The aim of this search is to identify, among 16 crystals that contain zirconium, one whose density equals 8.55 g/cm³ to within 0.30 g/cm³. Each candidate was calculated individually with VASP 6.6.1 at the r2SCAN level. The candidates and their known mean atomic mass are as follows.

| candidate | structure | mean atomic mass (u) |
|---|---|---|
| Zr3NbGe2C2 | Cmm2 | 67.0 |
| Na3Zr3In2C2 | P-4m2 | 59.6 |
| ZrTa2C3 | I4/mmm | 81.5 |
| Zr3HfSe8 | C222 | 90.3 |
| ZrTi2 | P-6m2 | 62.3 |
| BaSrZrHfO6 | P4/mmm | 59.1 |
| ZrHfW2Mo2 | Imm2 | 138.2 |
| Sr3Zr2PbO9 | P4/mmm | 53.1 |
| Zr3Hf4N7 | R-3m | 77.5 |
| ZrHfSiGe | Pm | 92.6 |
| Zr2Hf2NbC3N2 | Imm2 | 69.6 |
| Zr2TeC | P6_3/mmc | 80.5 |
| Zr2TiNbSi8 | Pmm2 | 45.7 |
| ZrRuSb | P31m | 104.7 |
| ZrHf3O8 | P2/m | 62.9 |
| ZrNiRuSi2 | I-4m2 | 61.4 |

The choice of the next candidate draws on earlier results for crystals that contain zirconium, in which a higher mean atomic mass was mostly accompanied by a higher density.

The first calculation, for Na3Zr3In2C2, yields a density of 4.98 g/cm³. The value lies below the target. The next candidate, ZrHfSiGe, has a higher mean atomic mass of 92.6 u and yields 8.65 g/cm³. Its value matches the target of 8.55 g/cm³ within the tolerance, so this is the crystal being looked for.